Finding the pressure that gives Sc2GeTe2Se2 (R-3m) a chosen density

Using LDA in CP2K 2026.2, we look for the pressure that brings the density of Sc2GeTe2Se2 (R-3m) to 5.456 g/cm³, within 0.030 g/cm³. We restrict the search to 0, 1, 2, 3 and 4 GPa, since these are the only settings at which a run is possible.

We start with 3 GPa and obtain 5.530 g/cm³. So far the result is too high. We know that pressure raises the density. This points us to 2 GPa, and the run there gives 5.394 g/cm³. No available setting meets the tolerance. The target of 5.456 g/cm³ falls between 2 GPa and 3 GPa, of which 2 GPa comes closer with 5.394 g/cm³. Interpolating linearly between them, we expect the target at roughly 2.5 GPa.